Finding the thickness of a film with (101) faces that gives PdPb2 (I4/mcm) a chosen mean nearest-neighbour distance

The question is at which thickness of a film with (101) faces the mean nearest-neighbour distance of PdPb2 (I4/mcm) reaches 2.838 Å, within 0.003 Å. Calculations with PET-OMAD-S in UPET answer it. Values can be obtained at 4.4, 6.7, 8.9 and 11.1 Å, but not in between.

The first run, at 4.4 Å, gives 2.783 Å. The opening run used the extreme setting at one end. Its result was too low. So the search moves inward to 8.9 Å. This gives 2.823 Å. The value moved toward the target but did not reach it. So the next run is at 11.1 Å, further along. It gives 2.838 Å. This meets the target of 2.838 Å within the tolerance. The search is complete.